Goal: find the pressure at which the lattice parameter a of MgTiO3 (P4mm) reaches 3.6588 Å, within 0.0010 Å. Calculations with LDA in VASP. Only 0, 2.5, 5 and 10 GPa are open for calculation.

First run at 0 GPa gives 3.6668 Å.

As pressure usually shortens the lattice parameters, a value that is too high calls for a step toward 5 GPa. That run gives 3.6592 Å.

The target is met within tolerance after two runs. No further runs.